There are 12 crystals that contain sulfur to choose from. We look for one with a formation energy of -0.6596 eV/atom, within 0.0300 eV/atom, calculating one candidate at a time with vdW-DF-cx in VASP 6.6.1. The following table gives the mean nearest-neighbour distance of the candidates. The values come from earlier calculations.

```
candidate         mean nearest-neighbour distance (Å)
NbWS4 (P-6m2)                                    2.44
CdSnS2 (P4/mmm)                                  2.79
Na2S3 (Cmc2_1)                                   2.43
Zr2SeS3 (P3m1)                                   2.60
GeSb2Te3S (R3m)                                  2.89
CdPbS2 (P4/mmm)                                  2.84
Na2Se2S (Cmc2_1)                                 2.55
WS2 (R3m)                                        2.41
Na4SeS5 (Cm)                                     2.48
HgPbS2 (P-4m2)                                   2.64
Na4Se5S (Cm)                                     2.62
Mo2SeS3 (P3m1)                                   2.42
```

Earlier work on crystals that contain sulfur shows a common tendency. Those with the larger mean nearest-neighbour distance mostly also have the higher formation energy. The next candidate is chosen with this in mind. A first calculation for Zr2SeS3 gives a formation energy of -1.4392 eV/atom. Since the value is too low, the next candidate should have a larger mean nearest-neighbour distance. For GeSb2Te3S (2.89 Å), the result is -0.1681 eV/atom. A linear estimate gives a mean nearest-neighbour distance of about 2.78 Å for the target. Of the candidates left, CdSnS2 lies closest, at 2.79 Å. It gives -0.5761 eV/atom. This is too high, so a crystal with a smaller mean nearest-neighbour distance comes next. It is HgPbS2, with a mean nearest-neighbour distance of 2.64 Å, and it gives -0.2280 eV/atom. The result for HgPbS2 moved away from the target, against the rule of thumb. The mean nearest-neighbour distance is evidently not all that counts. The search continues. The next candidate, Na4Se5S, has a smaller mean nearest-neighbour distance of 2.62 Å, since the last result was too high. It gives -0.6705 eV/atom. This meets the target of -0.6596 eV/atom within the tolerance. The crystal sought has been found after five runs.